We want the volume per atom of GeSnTe2 (Cm) to equal 27.73 Å³, within 0.30 Å³. The setting we vary is the share of Te replaced by Se. Each run is a PBE calculation in CP2K. Keep in mind that only a few settings are available. They are 0, 25, 50, 75 and 100 %.

At 100 %, the first calculation yields 26.39 Å³. A result that is too low at the outermost setting leaves only one direction open. The subsequent run therefore used 50 %, for which the value was 29.10 Å³. Let us use a straight line through the last two results. It suggests about 75 %. The closest setting we can run is 75 %. The result there is 27.61 Å³. This is within the tolerance. So the search stops here.